Finding the pressure that gives TaNbN2 (C2/m) a chosen lattice parameter b

At what pressure does the lattice parameter b of TaNbN2 (C2/m) reach 3.0862 Å, within 0.0008 Å? Calculations with r2SCAN in VASP answer this. The choice of settings is fixed. Calculations can be done at 0, 1.5, 3 and 6 GPa, and at no other values.

First try: 0 GPa. This gives 3.0953 Å. Here the result is too high. It is known that pressure usually shortens the lattice parameters. Following this, we try 3 GPa. It yields 3.0867 Å. This is within the tolerance. The search ends.